The lattice parameter b of GeSb2Te3Se (Imm2) is to be brought to 5.982 Å, within 0.006 Å, by choice of the pressure. Runs at several settings are calculated with r2SCAN in GPAW. Runs may be carried out at 0, 1, 2 and 3 GPa, and at no other settings.

A first run at 0 GPa gives 6.062 Å. It is known that pressure usually shortens the lattice parameters. With the current value too high, the search was therefore moved to 2 GPa, which gave 5.979 Å. The result lies close enough to the target, and no further runs are needed. In total, two runs were made.